### A search among crystals that contain silicon for a chosen band gap

Which of 13 crystals that contain silicon has a band gap of 2.5 eV, within 0.1 eV? The band gap is calculated for one candidate at a time, with RPBE in SIESTA 5.4.2. Before these calculations, the crystal structures had been relaxed with another method, PBEsol. Known beforehand is the mean atomic mass of each candidate:

| candidate | structure | mean atomic mass (u) |
|---|---|---|
| Si2GeSnO8 | C2 | 31.29 |
| ScZr3Hf4Si4Ge4 | Cm | 89.72 |
| ZrHf2NbSi4 | Pmm2 | 81.68 |
| ScZrHf2Si2Ge2 | Pm | 86.82 |
| CaFeSi2O6 | C2/c | 24.81 |
| Si3SnO8 | P3 | 27.58 |
| ZrSiC2 | P3m1 | 35.83 |
| TaNbV2Si4 | Pmmm | 61.01 |
| Hf4SiGeSn2O16 | P-4m2 | 54.50 |
| CoNi7Si3Ge | Pm | 52.22 |
| Si5GeN8 | R-3m | 23.22 |
| Al2SiO5 | P-1 | 20.26 |
| CoRuSi2 | P4/mmm | 54.04 |

A rule from earlier results applies to crystals that contain silicon. Those with a higher mean atomic mass mostly have a smaller band gap. So the mean atomic mass guides the choice.

For ScZrHf2Si2Ge2, the first candidate, the calculation gives 0.0 eV. Below target, so the search turns to a lower mean atomic mass. CoRuSi2 has 54.04 u and gives 0.0 eV. The value is below the target. Next is Si5GeN8, with a lower mean atomic mass of 23.22 u. It gives 2.5 eV. This is within the tolerance. It is the crystal we were looking for.